To find the pressure that brings the volume per atom of Cd3Te2Se (P-3m1) to 25.78 Å³ (within 0.09 Å³), I ran a series of PET-MAD-S 1.6 calculations with UPET. For this one, runs can be done at 0, 1.5, 3 and 4.5 GPa and nowhere in between.

A first calculation at 0 GPa comes out at 26.40 Å³. The value so far is too high. Since pressure lowers the volume per atom, the next setting to try is 3 GPa, and that gives 25.13 Å³. The linear estimate through the last two runs is about 1.5 GPa. Running the nearest setting, 1.5 GPa, gives 25.72 Å³. This is within tolerance. The answer is 1.5 GPa, giving 25.72 Å³, found after three runs.